Which of 10 elemental crystals attains a Debye temperature of 190 K, within a tolerance of 10 K? Candidates are calculated in turn, at the AM05 level in SIESTA.

The mean nearest-neighbour distance of every candidate is already known from previous calculations. The values are as follows.

```
candidate    mean nearest-neighbour distance (Å)
Ag (fcc)                                  2.8767
Cu (fcc)                                  2.5101
Cr (bcc)                                  2.4366
Te (P3_221)                               2.9412
Si (Cmcm)                                 2.3474
Ti (hcp)                                  2.8485
Sc (fcc)                                  3.2279
Mg (fcc)                                  3.1752
Co (fcc)                                  2.4487
W (bcc)                                   2.7334
```

Among elemental crystals, a larger mean nearest-neighbour distance has generally gone together with a lower Debye temperature in earlier results. The search makes use of this. The first candidate is Ag, whose Debye temperature comes out at 233 K. As the result exceeds the target, the next candidate should have a larger mean nearest-neighbour distance. Te, with 2.9412 Å, yields 184 K. The result agrees with the target of 190 K to within the tolerance, so this crystal is the one required.